Using PBEsol in VASP, we will calculate the formation energy of 12 crystals that contain cadmium one by one until we find one at −2.617 eV/atom, allowing a deviation of 0.060 eV/atom. As a starting point, the known mean atomic mass of every candidate is listed in the table below.

| candidate | structure | mean atomic mass (u) |
|---|---|---|
| ZnCd3SeS3 | Ima2 | 72.22 |
| ZrCdCu2Te4 | Aem2 | 105.14 |
| Zn3CdAu4 | R-3m | 137.05 |
| Sr2CdPdO4 | P4/mmm | 57.26 |
| BeCd3Se2S2 | Cmm2 | 71.04 |
| SrCd2O3 | Immm | 60.07 |
| CdPt7 | Fm-3m | 184.75 |
| Cd2BiBr | P3m1 | 128.43 |
| Zn2Cd2Ge3SnO12 | R3 | 44.21 |
| CdPbTeSe | Amm2 | 131.55 |
| Mn2CdSi | P4/mmm | 62.59 |
| Ca3CdO4 | Pm-3m | 37.08 |

For crystals that contain cadmium, earlier results show a common pattern: when the mean atomic mass is higher, the formation energy is mostly higher as well. Let's use that to pick candidates. To start, we calculate SrCd2O3 and obtain −1.597 eV/atom. That is too high, so next is a crystal with a lower mean atomic mass: Ca3CdO4, at 37.08 u. It gives −2.585 eV/atom. That value is close enough to the target of −2.617 eV/atom, and this crystal is the one the search was after. It took two runs.